## GaBO3 (R-3c): setting the volume per atom by varying the biaxial strain in the (10-10) plane

At which biaxial strain in the (10-10) plane does the volume per atom of GaBO3 (R-3c) come to 8.72 Å³, within 0.02 Å³? This was determined from r2SCAN calculations in VASP 6.6.1. It should be kept in mind that calculations are possible at 0, +1, +2 and +3 % and at no other settings.

A first calculation was made at 0 %, giving 8.61 Å³.

The value so far is too low. Since stretching a crystal usually gives it more volume, the next run uses +1 %, which gives 8.73 Å³.

With this, the tolerance is satisfied and the search was stopped.